For WMoO6 (P4mm), the volume per atom is to be brought to 13.65 Å³ within 0.04 Å³ by choosing the pressure. Runs use PBEsol in GPAW 26.7.0. No setting other than 0, 3, 6 and 9 GPa can be run.

The first run, at 0 GPa, gives 13.91 Å³. So far the result is too high. It is known that pressure lowers the volume per atom. The search therefore moves to 6 GPa, which gives 13.39 Å³. The last two runs, joined by a straight line, point to about 3.0 GPa. The run is made at 3 GPa, the nearest setting, and gives 13.63 Å³. The result is within the tolerance. The search is complete after three runs.